For Ge (diamond), the share of Ge replaced by Sn was sought at which the Grüneisen parameter equalled 0.72 to within 0.01. All runs used PBEsol in VASP. The calculations could be set up at 0, 37.5, 50, 87.5 and 100 % and at no other settings.

The first run, at 100 %, gave 0.53. Since the first run was already at the limit of the range and gave too low a value, the remaining settings all lay in one direction. 50 % was selected next. Result: 0.65.

The last two runs, joined by a straight line, indicated about 21 %. At 37.5 %, the closest available, the result was 0.67. A straight line through the last two runs reached the target at about 6 %. The nearest available setting was 0 %, which gave 0.72. The result met the target of 0.72 within the tolerance, so no further runs were made.